At which biaxial strain in the (0001) plane does the volume per atom of NbMoS4 (P-3m1) reach 18.86 Å³, within 0.05 Å³? I answer this question with r2SCAN+D3(BJ) calculations in VASP. The settings at which I am able to carry out runs are -1.6, -0.8, 0, +0.8 and +1.6 %.

My first run is at 0 %. The result is 18.62 Å³. My result is too low at this point. Since stretching a crystal usually gives it more volume, the next setting should be +0.8 %. It gives 18.87 Å³.

This result lies within the tolerance of the target value, so no further run is needed. Between the runs, an interpolation places exactly 18.86 Å³ at roughly +0.768 %.